Using PBEsol in CP2K, the biaxial strain in the (111) plane was adjusted from run to run to bring the volume per atom of Cs2AgBiBr6 (Fm-3m) to 36.120 Å³, within 0.050 Å³. The available settings are limited to 0, +1, +2 and +3 %.

The first run, at 0 %, gives 35.818 Å³. The current value is too low, and stretching a crystal usually gives it more volume. The search therefore continued with +2 %, which produced 36.431 Å³.

The last two runs, joined by a straight line, point to about +1.0 %. Taking the nearest available setting, +1 %, gives 36.122 Å³. This is within the tolerance of the target, so the search ends here.